At which strain along [100] under uniaxial stress does the volume per atom of Si3Ge5Sn2 (C2) reach 24.612 Å³, within 0.010 Å³? This is answered with GFN1-xTB calculations in tblite 0.8.0. The available settings are limited to -3, -2, -1 and 0 %.

First run, at -2 %: 24.522 Å³. Current result: too low. Because stretching a crystal usually gives it more volume, the search moves to -1 %. Result: 24.613 Å³.

The run at -1 % meets the target of 24.612 Å³ with 24.613 Å³, after two runs. The interpolated setting for exactly 24.612 Å³ is about -1.01 %.